This section searches 13 crystals that contain tin for one with a maximum zone-centre phonon frequency without LO shift of 626.58 cm⁻¹ within 20.00 cm⁻¹. Each candidate's maximum zone-centre phonon frequency without LO shift is calculated in turn with PET-OMAD-S, using UPET.

The mean nearest-neighbour distance of each candidate is known from earlier calculations and is listed below.

| candidate | mean nearest-neighbour distance (Å) |
|---|---|
| GaAgSnS4 (I-4) | 2.3387 |
| Si3Sn (P-4m2) | 2.4302 |
| GeSn2Pb (P3m1) | 2.7272 |
| AuSn3 (Cu3Au type) | 3.2228 |
| Si7Sn (P-4m2) | 2.3900 |
| SiGeSnN4 (I2_12_12_1) | 1.8036 |
| Si2GeSnC2 (I-4m2) | 2.0635 |
| Be2GeSnP4 (I-4) | 2.2254 |
| SnAs (rock salt) | 2.8553 |
| AgSnB (P6_3/mmc) | 2.4902 |
| Y2GaSn2As (Amm2) | 2.9280 |
| HgSnAsN (P3m1) | 2.2616 |
| SnPb4TeSe4 (R3m) | 3.0450 |

Earlier results for crystals that contain tin show that those with a larger mean nearest-neighbour distance mostly have a lower maximum zone-centre phonon frequency without LO shift, and this guides the choice of candidates.

A first calculation, for Y2GaSn2As, returns 189.34 cm⁻¹. This is too low, so a crystal with a smaller mean nearest-neighbour distance comes next: Be2GeSnP4, whose mean nearest-neighbour distance is 2.2254 Å. It gives 608.08 cm⁻¹. This crystal is therefore the one being looked for.